This search looks for the pressure that brings the volume per atom of YHF (half-Heusler) to 12.105 Å³, to within 0.060 Å³, using optB86b-vdW calculations in VASP 6.6.1. The workflow accepts 0, 4, 8 and 12 GPa as settings and no others.

At 4 GPa, the first run yields 12.498 Å³. The result is too high, and because pressure lowers the volume per atom, the search moves to 12 GPa. This run gives 11.741 Å³. The linear estimate from the last two runs is about 8.2 GPa. The run at 8 GPa, the closest available setting, gives 12.090 Å³. With this result inside the tolerance, the workflow finishes after three runs.